## Searching for a wanted change in volume per atom across indium-doped crystals

Here we search among 12 indium-doped crystals for a change in volume per atom of 0.584 %. A result within 0.100 % counts as a match. We calculate the candidates one after another with PBEsol in VASP. The table below lists the distance to the site's neighbours of each candidate, known from earlier calculations.

```json
[
  {"candidate": "MgGa2GeN4", "crystal structure": "Pmm2", "defect": "In-doped, +2% biaxial strain in the (001) plane, cell of 32 atoms", "mean distance to neighbours (Å)": 2.12},
  {"candidate": "TlPt5Si", "crystal structure": "P4/mmm", "defect": "In-doped, +2.25% biaxial strain in the (001) plane, cell of 28 atoms", "mean distance to neighbours (Å)": 2.86},
  {"candidate": "AuPt", "crystal structure": "P4/mmm", "defect": "In-doped, cell of 24 atoms", "mean distance to neighbours (Å)": 2.86},
  {"candidate": "Al3Ga5N8", "crystal structure": "Cm", "defect": "In-doped, cell of 32 atoms", "mean distance to neighbours (Å)": 2.10},
  {"candidate": "Si13Ge", "crystal structure": "Cm", "defect": "In-doped, cell of 28 atoms", "mean distance to neighbours (Å)": 2.55},
  {"candidate": "CaAl2Si2", "crystal structure": "P-3m1", "defect": "In-doped, cell of 30 atoms", "mean distance to neighbours (Å)": 2.69},
  {"candidate": "ZnSnO3", "crystal structure": "R32", "defect": "In-doped, cell of 40 atoms", "mean distance to neighbours (Å)": 2.18},
  {"candidate": "PdPtSi", "crystal structure": "C2/m", "defect": "In-doped, cell of 24 atoms", "mean distance to neighbours (Å)": 2.75},
  {"candidate": "Pb3TeSeS", "crystal structure": "P3m1", "defect": "In-doped, cell of 24 atoms", "mean distance to neighbours (Å)": 2.96},
  {"candidate": "CdSnSe2", "crystal structure": "P4/mmm", "defect": "In-doped, cell of 32 atoms", "mean distance to neighbours (Å)": 2.98},
  {"candidate": "MgScGaO4", "crystal structure": "R3m", "defect": "In-doped, cell of 28 atoms", "mean distance to neighbours (Å)": 2.08},
  {"candidate": "GeSnO4", "crystal structure": "P-42_1m", "defect": "In-doped, cell of 24 atoms", "mean distance to neighbours (Å)": 2.12}
]
```

Earlier results for indium-doped crystals show that those with a larger distance to the site's neighbours mostly have a smaller change in volume per atom. We can use this to guide our choice among the candidates.

The first candidate is In-doped PdPtSi. Its change in volume per atom comes out as 2.459 %.

The result is above the target. Moving to a larger distance to the site's neighbours leads to In-doped CdSnSe2, whose distance to the site's neighbours is 2.98 Å. The calculation gives 0.652 %.

This matches the target of 0.584 %, so this crystal is the one we were looking for. The search took two runs.